A search over crystals that contain magnesium for a given band gap

We want to find, among 10 crystals that contain magnesium, one with a band gap of 2.978 eV, give or take 0.200 eV. I calculate the band gap with AM05 in Quantum ESPRESSO for one candidate after the other. From earlier calculations, the mean nearest-neighbour distance of each candidate is already known. Here they are:

```
candidate	mean nearest-neighbour distance (Å)
LaMg (CsCl type)	3.397
SrMgMoPbO6 (I-4)	2.069
Mg2TiO4 (spinel)	1.911
MgAu (CsCl type)	2.821
MgTl (CsCl type)	3.138
MgTa2SnO8 (Amm2)	1.922
MgHf3N4 (Pm-3m)	2.232
MgO (rock salt)	2.113
MgZn2O3 (I-4m2)	1.975
MgO (zinc blende)	1.987
```

Among crystals that contain magnesium, a larger mean nearest-neighbour distance has mostly gone with a smaller band gap in earlier results. That helped decide which candidate to try.

First came LaMg. Its band gap came out at 0.000 eV. Too low, so the search moved to a smaller mean nearest-neighbour distance. The next candidate, MgAu with 2.821 Å, gave 0.000 eV. Since the result is below the target, I moved to a smaller mean nearest-neighbour distance and took MgTa2SnO8 (1.922 Å), which gave 2.227 eV. That is too low, so the next candidate has a smaller mean nearest-neighbour distance: Mg2TiO4, with 1.911 Å. It gave 4.558 eV. After four runs, the search has come up empty. Going by the results so far and the rule we used to steer it, the crystal we want should have a mean nearest-neighbour distance between 1.911 Å and 1.922 Å, but none of the remaining candidates falls in that range. The closest we got was MgTa2SnO8, at 2.227 eV.